**Basal-plane Drude plasma energy of Al (fcc) and the strain along [001] under uniaxial stress required for a given value**

The task is to find the strain along [001] under uniaxial stress at which Al (fcc) has a basal-plane Drude plasma energy of 12.277 eV, to within 0.008 eV. The answer is sought through r2SCAN calculations in the unnamed plane-wave code. The settings open to calculation are restricted to -2, -1, +1 and +2 %.

Starting at -1 %, one obtains 12.375 eV. This is too high, and a single run cannot show which way to move, so a second run is made at +2 %. It gives 12.257 eV. The results at -1 % and +2 % lie on either side of the target. A run at the intermediate setting +1 % gives 12.278 eV. This falls within the tolerance of the target, so the search ends. An interpolation between the runs places the exact value of 12.277 eV at about +1.05 %.